For Al2GaInN4 (I-42m), we ask which shear strain between [100] and [001] gives a band gap of 1.813 eV, with a tolerance of 0.006 eV, and answer it with PBE+D3(BJ) runs in CP2K. Runs can be performed at 0, +2.25, +4.5 and +6.75 %, but not at any intermediate setting.

A first run at 0 % gives 1.865 eV. Starting from an extreme setting, the first result came out too high. This leaves the settings on one side only, and the next run, with +4.5 %, yields 1.810 eV. This is within the tolerance, so the search ends here after two runs. By interpolation, the setting for exactly 1.813 eV is close to +4.25 %.